### Finding the strain along [110] under uniaxial stress that gives ZnAl4CdO8 (F-43m) a chosen density

At which strain along [110] under uniaxial stress does the density of ZnAl4CdO8 (F-43m) come to 4.775 g/cm³, within 0.004 g/cm³? Calculations with MACE-MPA-0 in MACE answer this. Runs are available only at the following settings: 0, +1.5, +3 and +4.5 %.

At +1.5 %, the starting point, the result is 4.749 g/cm³. Going to 0 % is the natural next step, because the value is too low and stretching a crystal usually lowers its density. The run at 0 % gives 4.777 g/cm³. The result lies within the tolerance, and the search is finished.